# Dependence of the density of states near the Fermi level of AgMo (P4/mmm) on biaxial strain in the (001) plane

For AgMo (P4/mmm), the biaxial strain in the (001) plane yielding a density of states near the Fermi level of 0.65 states/eV per atom to within 0.01 states/eV per atom is sought. PBEsol calculations with GPAW 26.7.0 are used for this purpose. The accessible settings were limited to -1.2, 0, +1.2 and +2.4 %, and no intermediate values were considered.

The first run, at +2.4 %, gives 0.76 states/eV per atom.

The value from the first run at an extreme setting was found to be too high, which left settings on one side only. +1.2 % was taken next and gave 0.72 states/eV per atom.

Linear estimation based on the last two runs gives a setting of about -0.9 %. The run at -1.2 %, the closest available, results in 0.65 states/eV per atom.

The target of 0.65 states/eV per atom is thus met within the tolerance, and no further runs were required.

The following table gives all runs described above, in the sequence in which they were carried out.

```
strain (%)  DOS within 0.2 eV of the Fermi level (states/eV per atom)
2.4                                                              0.76
1.2                                                              0.72
-1.2                                                             0.65
```